Which of 13 crystals that contain yttrium has a longitudinal speed of sound of 4.26 km/s, within 0.20 km/s? To answer this, candidates are calculated one after another with PBEsol in the unnamed plane-wave code.

Earlier calculations give the following values of mean nearest-neighbour distance for the candidates.

\begin{tabular}{lr}
\hline
candidate & mean nearest-neighbour distance (Å) \\
\hline
LuYAl2O6 (Imm2) & 1.948 \\
Y3Sc2InP6 (P3m1) & 2.709 \\
Y2C (R-3m) & 2.453 \\
Y3Sc2GaN6 (C2/m) & 2.248 \\
LuYV2O8 (I-4) & 1.822 \\
YMg (CsCl type) & 3.255 \\
YCd2BiBr2O4 (Pm) & 2.274 \\
YSc4InN6 (Cm) & 2.238 \\
YSc4N5 (Immm) & 2.235 \\
Y3CuN (Pm-3m) & 2.537 \\
YZn (CsCl type) & 3.049 \\
YSc3Pt4Bi4 (P-43m) & 2.797 \\
YScTa2O8 (C2) & 1.952 \\
\hline
\end{tabular}

The choice was guided by earlier results for crystals that contain yttrium, among which those with a larger mean nearest-neighbour distance mostly have a lower longitudinal speed of sound. For the first candidate, Y3Sc2GaN6, the result is 7.61 km/s. Because this is too high, we move to a larger mean nearest-neighbour distance and calculate YZn, whose mean nearest-neighbour distance is 3.049 Å. This gives 4.39 km/s. This crystal is therefore the one the search was looking for.